## The mean nearest-neighbour distance of crystals that contain tantalum compared with a target value

Sought: a crystal among 13 crystals that contain tantalum whose mean nearest-neighbour distance is 2.1650 Å, within 0.0300 Å. The mean nearest-neighbour distance is obtained with PBEsol in VASP 6.6.1, for one candidate at a time.

The candidates are listed below together with their known mean atomic mass.

```
candidate      structure  mean atomic mass (u)
TaW3              P4/mmm                183.12
Mg4Ta2O9              P3                 40.21
TaVIr2O8            Cmm2                 62.03
Hf2TaNbRe2          C2/m                167.21
Ta3CN2                Cm                 97.15
Zr2Hf2TaNbN6          C2                 74.78
TaN            NiAs type                 97.48
TaNb2VO10           Amm2                 41.26
LuScTaNbO8            P2                 51.81
KTaO3               Cmmm                 53.61
TaNbTl6Se8         P-43m                133.24
TaNbAl2O8           Pnc2                 37.98
TaFe3         Cu3Au type                 87.12
```

The choice was guided by earlier results for crystals that contain tantalum, in which the mean nearest-neighbour distance is mostly larger where the mean atomic mass is higher.

1. The first candidate is TaNbTl6Se8, and its mean nearest-neighbour distance comes out as 2.6949 Å.
2. The last value lies above the target. Moving to a lower mean atomic mass, TaVIr2O8 (62.03 u) is calculated, and 1.9272 Å is obtained.
3. The straight line through the two latest results indicates a mean atomic mass of about 84.09 u. Among those left, TaFe3, at 87.12 u, is nearest. It yields 2.5645 Å.
4. A straight line through the last two results puts the target at a mean atomic mass of about 71.39 u. Of the remaining candidates, Zr2Hf2TaNbN6 comes closest with 74.78 u, and it gives 2.2132 Å.

The search was stopped after four runs. A mean atomic mass between 62.03 u and 74.78 u is expected for the wanted crystal, as inferred from the results collected and from the rule followed in the search. None of the candidates left untried lies in that interval. Of the crystals computed, Zr2Hf2TaNbN6 came closest, with 2.2132 Å.